The task: among 13 crystals that contain hafnium, find one with a shear modulus of 154.0 GPa, within 4.0 GPa. Each candidate takes a PET-OMat-S calculation in UPET, run one after another. Here is the volume per atom of each candidate, as found in earlier calculations.

| candidate | structure | volume per atom (Å³) |
|---|---|---|
| ZrHfTi2Si4 | Pm | 16.2 |
| Zr2Hf3N5 | R-3m | 11.8 |
| Zr2HfMoN4 | C2/m | 11.5 |
| HfCuSn | P-62m | 18.7 |
| ZrHfSi4 | F222 | 16.5 |
| HfVO4 | P2_1/c | 11.5 |
| ZrHfNb2N4 | Pmc2_1 | 11.4 |
| HfNbGe2 | R-3m | 19.1 |
| HfTi7N8 | P2/m | 9.9 |
| Hf2TiCrN4 | P-3m1 | 10.9 |
| Hf2TiTaSi4 | Pmmm | 16.5 |
| Zr2HfTi2N5 | Immm | 11.1 |
| Hf2TiSiO8 | I-4m2 | 11.7 |

In earlier results for crystals that contain hafnium, the shear modulus mostly falls as the volume per atom rises, so a larger volume per atom points to a lower shear modulus. This guides our choice.

First comes ZrHfSi4: 83.9 GPa.

This lies below the target. A crystal with a smaller volume per atom comes next, namely Hf2TiCrN4 (10.9 Å³), and the result is 128.1 GPa.

Too low. We pick a crystal with a smaller volume per atom, HfTi7N8 (9.9 Å³), and get 152.0 GPa.

That matches 154.0 GPa closely enough, and we have found our crystal.